Target: a change in volume per atom of -2.3 % ± 0.3 % for MgZn3S4 (Pm-3m). Setting varied: pressure. Method: LDA, run in SIESTA 5.4.2. The accessible settings are limited to 2.5, 5, 7.5 and 10 GPa.

Starting at 7.5 GPa, the result is -6.2 %.

This is too low, and one run does not show which way to go. A second run at 5 GPa gives -4.3 %.

By a straight line through the last two points, the target lies at about 2.4 GPa. 2.5 GPa is nearest and gives -2.3 %.

This meets the target: 2.5 GPa gives -2.3 %, after three runs.